The longitudinal speed of sound of crystals of space group P4/mmm and the search for a set value

Among 16 crystals of space group P4/mmm, we look for a longitudinal speed of sound of 7.2 km/s. A deviation of up to 0.1 km/s is accepted. Candidates are calculated one by one with PBE, using VASP 6.6.1.

Each candidate's mean nearest-neighbour distance has been calculated before. The values are listed below.

| candidate | mean nearest-neighbour distance (Å) |
|---|---|
| Al2CoCu | 2.5046 |
| LiHgO | 2.1872 |
| TiTaCN | 2.1863 |
| Mn6Ga2CN | 2.0446 |
| Ba2TiSnO6 | 2.1909 |
| KLaSn2O6 | 2.2110 |
| Ba2TaInO6 | 2.2042 |
| TiAlCo2 | 2.5302 |
| Ba2TaAlO6 | 2.1535 |
| SrZrAl2O6 | 1.9971 |
| SrCaSn2O6 | 2.2074 |
| TaNb2AlW4 | 2.7842 |
| Ba2ZrSnO6 | 2.2745 |
| HfTiC2 | 2.2499 |
| Sc2PBr3 | 2.6706 |
| AlCo2Ir | 2.5016 |

We use a trend from earlier results. In crystals of space group P4/mmm, the longitudinal speed of sound is mostly lower when the mean nearest-neighbour distance is larger.

We calculate Ba2TiSnO6 first. It gives 6.5 km/s.

Since the result is too low, we choose a crystal with a smaller mean nearest-neighbour distance. This is SrZrAl2O6, at 1.9971 Å. Its result is 8.3 km/s.

From a straight line through the two most recent points, a mean nearest-neighbour distance of about 2.1155 Å is expected to meet the target. Among those left, Ba2TaAlO6 (2.1535 Å) is nearest, and its result is 6.4 km/s.

A straight line through the last two results puts the target at a mean nearest-neighbour distance of about 2.0876 Å. Of the remaining candidates, Mn6Ga2CN comes nearest (2.0446 Å). It gives 7.2 km/s.

So the search ends with this crystal, close enough to 7.2 km/s.